### The pressure that gives AlHO2 (Pmn2_1) a chosen lattice parameter c

For AlHO2 (Pmn2_1), the aim is to locate the pressure at which the lattice parameter c equals 4.74 Å within 0.01 Å. The runs below were done with PBE in VASP. For this question the available runs cover 0, 2.5, 5 and 10 GPa only.

A first calculation at 0 GPa returns 4.77 Å. The value so far is too high, and since pressure usually shortens the lattice parameters, the next setting to try is 2.5 GPa, which gives 4.74 Å. This result lies within the tolerance, and the search ends.